The question here is which of 10 crystals that contain tin has a band gap of 1.64 eV, within 0.09 eV. We calculate the band gap for one candidate at a time, using PBE in Elk. Structural relaxation was done beforehand with LDA.

We start from the known mean atomic mass of each candidate, listed here.

| candidate | structure | mean atomic mass (u) |
|---|---|---|
| TiSnO4 | Cmmm | 38.4 |
| K2SnCl6 | Fm-3m | 45.5 |
| Cu3Ag2AuSn2 | Pm | 105.1 |
| CsSnI2Br | P4/mmm | 117.1 |
| SnO2 | fluorite | 50.2 |
| CuAuSn2 | R-3 | 124.5 |
| GeSnO4 | Cmmm | 42.6 |
| HfSnO4 | Cmmm | 60.2 |
| Sn2AsI | R-3m | 109.8 |
| SnC | zinc blende | 65.4 |

In crystals that contain tin, as earlier results show, the band gap mostly decreases as the mean atomic mass becomes higher. This served as our guide in the search.

Our first candidate, CsSnI2Br, gives a band gap of 0.00 eV. To bring the value up, we take SnC, which has a lower mean atomic mass (65.4 u). This gives 0.91 eV. The last result falls short, so we go to GeSnO4, where the mean atomic mass is lower (42.6 u). The calculation gives 1.28 eV. Too low, so we move to a lower mean atomic mass. The candidate TiSnO4 has 38.4 u and gives 1.85 eV. After four runs, the search ends without a match. The results so far and the rule that guided the search both point to a wanted crystal with a mean atomic mass between 38.4 u and 42.6 u, but none of the candidates not yet tried falls in that range. The closest result was that of TiSnO4, at 1.85 eV.